# Which of the crystals of four elements has the required effective hole mass

We searched 15 crystals of four elements for an effective hole mass of 2.22 mₑ (tolerance 0.09 mₑ), calculating one candidate after another with LDA in Quantum ESPRESSO. All structures were relaxed with r2SCAN before these calculations.

Previous calculations provide the minimum direct gap for every candidate, listed below.

```
candidate	minimum direct gap (eV)
MgScGaO4 (R3m)	3.285
AlGa4In3N8 (Pm)	0.769
CuSeCN (P6_3mc)	1.658
YScGaN3 (P3m1)	1.695
ScAl2B5P8 (Cm)	0.354
Ti4Pb2O9F2 (C2/m)	2.567
Al7Sb2As2P3 (R3m)	0.593
Ca2H3NO6 (P-62m)	3.362
NaCNO (R3m)	4.411
LaScB2O6 (R-3)	4.617
Hf2Si2SO7 (Cm)	3.644
Pb5Te2SeS2 (I4mm)	0.593
Zr2Si2SO7 (Cm)	3.052
Mg3Cd3Te5Se (P3m1)	0.532
LiPbBO4 (I-4)	1.728
```

The choice is guided by earlier results for crystals of four elements: in these, a larger minimum direct gap usually comes with a larger effective hole mass.

Starting with AlGa4In3N8, we obtain 0.34 mₑ.

Since the value falls short, we chose Ca2H3NO6, with a larger minimum direct gap of 3.362 eV, and obtained 3.20 mₑ.

A straight line through the last two results puts the target at a minimum direct gap of about 2.473 eV. Of those left, Ti4Pb2O9F2 comes nearest (2.567 eV), and it gives 2.23 mₑ.

This is the crystal sought, so the search ends here.